Which share of Li replaced by Na gives LiCoO2 (R-3m) a mean nearest-neighbour distance of 1.9506 Å within 0.0020 Å? Calculations with PBEsol in VASP 6.6.1 answer this. No settings other than 0, 33.3, 66.7 and 100 % can be run.

The search begins at 66.7 %, with a result of 1.9923 Å. This is too high, and one run does not show which way to go. A second run at 33.3 % gives 1.9553 Å.

The direction is right, so the search continues further, to 0 %, and obtains 1.9513 Å. This is within the tolerance, so the search ends after three runs.